### A hunt through crystals that contain magnesium for a given effective hole mass

Can one of 8 crystals that contain magnesium reach an effective hole mass of 0.974 mₑ? A match within 0.040 mₑ counts. We test candidates one after another with r2SCAN+rVV10, run in VASP 6.6.1. These calculations start from structures that were already relaxed with r2SCAN.

For each candidate, the minimum direct gap comes from earlier calculations. They are listed here.

\begin{tabular}{lrr}
\hline
candidate & structure & minimum direct gap (eV) \\
\hline
MgZnSi2As4 & I-4 & 1.44 \\
MgZnSe2 & R3m & 2.19 \\
Mg2TaN3 & C2/m & 1.89 \\
Ba3MgNb2O9 & P-3m1 & 3.44 \\
MgTiO3 & Cm & 3.00 \\
MgZn7Se2S6 & P3m1 & 2.12 \\
MgSiAsP & I2\_12\_12\_1 & 1.51 \\
MgZnSeS & P3m1 & 2.33 \\
\hline
\end{tabular}

Earlier results give a useful hint, at least for crystals that contain magnesium. The minimum direct gaps and effective hole masses mostly move together. So a candidate with a larger minimum direct gap likely has a larger effective hole mass.

1. MgZnSi2As4 comes first. It gives 0.222 mₑ.
2. Too low. MgTiO3 has a larger minimum direct gap, namely 3.00 eV, so it comes next. It gives 1.644 mₑ.
3. Fitting a straight line to the last two results gives a minimum direct gap of about 2.26 eV. So MgZnSe2 is next, at 2.19 eV. Its result is 0.372 mₑ.
4. A linear estimate puts the ideal minimum direct gap at about 2.57 eV. Among those left, MgZnSeS is nearest with 2.33 eV. It gives 0.456 mₑ.

So the search comes up empty. The wanted minimum direct gap should sit between 2.33 eV and 3.00 eV. That follows from the results so far and from the rule that guided the search. But none of the remaining candidates lies in that range. The closest was MgZnSeS, with 0.456 mₑ.